The question for Cd4TeSeS2 (Pm) is at which share of Cd replaced by Zn its lattice parameter a reaches 6.8159 Å, within 0.0100 Å. I am answering it with PBEsol calculations in VASP 6.6.1. Runs are possible only at 0, 37.5, 50, 75 and 100 %, so the answer has to come from these settings.

My first calculation was at 75 %. The result is 6.6502 Å. The value is below the target, and with a single point I cannot tell which way to move. I tried 100 % next and got 6.5102 Å. A straight line through the last two runs reaches the target at about 45 %. The nearest available setting is 50 %, which gives 6.7919 Å. The change was in the right direction but too small. At 37.5 %, further along, the result is 6.8191 Å. That is close enough to the target of 6.8159 Å, and the search ends here.